A crystal of the required band gap among crystals that contain aluminium

The target was a band gap of 0.848 eV, with a tolerance of 0.070 eV, and the candidates were 11 crystals that contain aluminium. Each run used LDA in Quantum ESPRESSO and covered a single candidate.

Each candidate's mean nearest-neighbour distance had been calculated earlier. The values were as follows.

\begin{tabular}{lr}
\hline
candidate & mean nearest-neighbour distance (Å) \\
\hline
AlIn7As2P6 (Pm) & 2.49 \\
KZn2Al2 (I4/mmm) & 2.72 \\
AlGaSbAs (P3m1) & 2.49 \\
AlCuGe (half-Heusler) & 2.50 \\
AlGa2As3 (I-4m2) & 2.43 \\
HfAlCu2 (Heusler) & 2.63 \\
Al4InSbAs4 (Imm2) & 2.49 \\
AlAs (NiAs type) & 2.61 \\
Al2CO (P-6m2) & 1.98 \\
LaScAl2O6 (R32) & 1.94 \\
CaZrAl2O6 (P4/mmm) & 1.95 \\
\hline
\end{tabular}

Earlier data on crystals that contain aluminium showed a larger mean nearest-neighbour distance mostly paired with a smaller band gap. The next candidate was chosen with this in mind. A first run was made for LaScAl2O6, giving 3.794 eV. Since the last result was too high, a candidate with a larger mean nearest-neighbour distance was taken. For HfAlCu2 (2.63 Å), 0.000 eV was obtained. The value lay below the target, so the search moved to a smaller mean nearest-neighbour distance. For AlGa2As3, with 2.43 Å, the calculation gave 0.870 eV. The value was close enough to 0.848 eV, and the search stopped with this crystal.